### Screening of crystals of space group P31m that contain oxygen for a target minimum direct gap

It is to be found which of 8 crystals of space group P31m that contain oxygen reaches a minimum direct gap of 1.650 eV to within 0.100 eV. For this, r2SCAN calculations in the unnamed code are run on one candidate at a time.

For each candidate, the mean nearest-neighbour distance has been determined in earlier calculations. These values are collected in the table below.

| candidate | mean nearest-neighbour distance (Å) |
|---|---|
| Mg3Zn2CdO6 | 1.9883 |
| MgZn3Cd2O6 | 1.9922 |
| K3As5O9 | 1.9045 |
| Mg2Zn3CdO6 | 1.9788 |
| Na6S5O | 2.2644 |
| Cs3As5O9 | 1.9688 |
| MgZn2Cd3O6 | 2.0181 |
| Rb3As5O9 | 1.9390 |

Among crystals of space group P31m that contain oxygen, a larger mean nearest-neighbour distance has mostly been found together with a smaller minimum direct gap in earlier results. The choice of the next candidate is guided by this.

A first calculation was made for MgZn2Cd3O6, giving 0.768 eV. Since the result was too low, Rb3As5O9 was chosen next for its smaller mean nearest-neighbour distance of 1.9390 Å. A value of 3.625 eV was obtained. From a straight line through the last two points, the target is expected at a mean nearest-neighbour distance of about 1.9937 Å. The run was made for MgZn3Cd2O6, whose mean nearest-neighbour distance of 1.9922 Å is closest, giving 1.135 eV. According to a straight line through the last two results, a mean nearest-neighbour distance of about 1.9812 Å is needed. The nearest remaining candidate, Mg2Zn3CdO6 (1.9788 Å), gave 1.737 eV. This is the crystal that was looked for, and no further candidates are examined. In total, four runs were required.